## Among crystals that contain potassium: a crystal with a target band gap on the k-point mesh

For 10 crystals that contain potassium, a band gap on the k-point mesh of 1.69 eV is sought, within 0.10 eV. One candidate at a time is calculated, using PBE+U in VASP 6.6.1. Zero stands for any gap under 0.1 eV. Earlier calculations give the following values of formation energy for the candidates.

```
candidate         formation energy (eV/atom)
K2MnCrF7 (Imma)                       -3.106
K2V2B2O7 (P-31c)                      -2.538
KHfMnF7 (Cmcm)                        -3.659
KSrCoO3 (Cmce)                        -2.079
KLi2Mn6O12 (P-3)                      -1.996
KCrTl2F6 (Fm-3m)                      -2.693
KCrGe3O8 (P-1)                        -2.141
RbKCoF4 (C2/m)                        -2.750
KLaV2O7 (P4/mmm)                      -2.757
K2Co6O7 (Pnnm)                        -1.334
```

The choice is guided by earlier results for crystals that contain potassium. In these, a higher formation energy mostly went with a smaller band gap on the k-point mesh. The search begins with RbKCoF4. It gives 3.27 eV. Too high a value is found. Next comes KLi2Mn6O12, whose formation energy is higher, at -1.996 eV/atom. The result is 0.00 eV. The last two results are joined by a straight line. It meets the target near a formation energy of -2.386 eV/atom. So K2V2B2O7 is taken, at -2.538 eV/atom, and gives 2.58 eV. A straight line through the last two results puts the target at a formation energy of about -2.351 eV/atom. Of the crystals left, KCrGe3O8 comes nearest, with -2.141 eV/atom. It gives 2.51 eV. The value is too high. The next candidate, KSrCoO3, has a higher formation energy (-2.079 eV/atom). For it, 1.75 eV is obtained. This crystal is accordingly the one looked for, and no further crystals are examined.